Which of 13 crystals that contain oxygen reaches a Young's modulus of 48 GPa, within 8 GPa? PBE calculations in VASP 6.6.1 test one candidate at a time. Earlier calculations give the formation energy of each candidate:

| candidate | formation energy (eV/atom) |
|---|---|
| Cd2SnO4 (spinel) | −1.224 |
| Mg3Zn2CdO6 (P3m1) | −1.957 |
| ZrHfCd2O6 (R3) | −2.465 |
| SrMgC2O6 (Pmc2_1) | −2.112 |
| Mg2ZrGeO6 (R3) | −2.594 |
| SrCaHf2O6 (Cmmm) | −3.368 |
| YNbO4 (P2_1) | −3.114 |
| NbAlO4 (I4_1/a) | −2.772 |
| Na4SeSO8 (F222) | −1.593 |
| ScAlO3 (R-3) | −3.222 |
| BaTiO3 (R3m) | −3.098 |
| Ti2N2O (Cmc2_1) | −1.851 |
| LiInAg6O4 (R-3m) | −0.367 |

Earlier results for crystals that contain oxygen show that a higher formation energy mostly goes with a lower Young's modulus, which guides the choice.

The search starts with SrCaHf2O6, which gives 244 GPa.

The result is too high. Next comes Na4SeSO8, whose formation energy is higher (−1.593 eV/atom). It gives 52 GPa.

This crystal fits the target, so the search stops here.